At which biaxial strain in the (010) plane does ZrSnO4 (Cmmm) have a band gap of 4.44 eV? We accept a deviation of 0.03 eV. The calculations use G0W0@LDA in ABINIT 10.8.3. The crystal structures were relaxed beforehand with another method, PBEsol. You can run the calculation at -3, -2, -1 and 0 %, but at no other setting.

At −1 %, the first run gives 4.10 eV. Too low. With only one run, the direction is unknown. So we try −3 % next and get 4.45 eV. This is close enough to 4.44 eV. We stop after two runs.